For InB2SbN2 (P3m1), the pressure is varied until the lattice parameter a reaches 2.7803 Å within 0.0010 Å. All runs use r2SCAN+D3(BJ) in VASP. Only the settings 0, 1.5, 3 and 6 GPa are supported for runs.

The first run, at 6 GPa, gives 2.7609 Å.
1.5 GPa is chosen next because the value is too low and pressure usually shortens the lattice parameters. The calculation returns 2.7803 Å.
This value is close enough to the target, and the search stops here.